The goal is a formation energy of -0.4283 eV/atom, within 0.0900 eV/atom. There are 15 crystals that contain gallium to choose from, and each is calculated with PBEsol in SIESTA only when needed.

The following table gives the mean atomic mass, which is known in advance for all candidates:

```
candidate      structure  mean atomic mass (u)
GaIn3P4              R3m                    67
ScAl4GaN6           P3m1                    26
AlGa2AsP2          I-4m2                    51
Ga2PbH2            P-3m1                    70
GaO               I4/mmm                    43
GaTlTe2             R-3m                   132
AlGaAg2Te4           I-4                   103
Ga3Sb2As            P3m1                    88
Sc2GaIn2N5           R3m                    46
AlGaIn2Te4          I422                   105
GaIn4As4P            R3m                    86
YGa2InO6           P-3m1                    44
Li8AlGaIn4As2       C2/m                    48
Sc2Ga2SiO8          C2/m                    30
Ga2In2SiO8          C2/m                    40
```

For crystals that contain gallium, the mean atomic mass and the formation energy mostly rise together in earlier results, with a higher mean atomic mass going with a higher formation energy. The choice below follows this.

As a first candidate, GaTlTe2 gives -0.2385 eV/atom.

With the value above the target, AlGaIn2Te4 is chosen for its lower mean atomic mass of 105 u. It yields -0.1235 eV/atom.

For AlGaIn2Te4, the value moved the wrong way. The mean atomic mass alone does not decide the outcome, so we keep going. Since the result is too high, we pick a crystal with a lower mean atomic mass, namely Ga3Sb2As (88 u), and get -0.1628 eV/atom.

That is too high, so the next candidate should have a lower mean atomic mass: GaIn4As4P, with 86 u. It gives -0.2246 eV/atom.

Since the result is too high, we pick a crystal with a lower mean atomic mass, namely Ga2PbH2 (70 u), and get 0.1377 eV/atom.

Contrary to the rule of thumb, the result for Ga2PbH2 lies further from the target, which shows that mean atomic mass is not all that matters. We carry on. Since the result is too high, we pick a crystal with a lower mean atomic mass, namely AlGa2AsP2 (51 u), and get -0.4228 eV/atom.

Since the result lies within the tolerance, the search is over and this crystal is the one sought.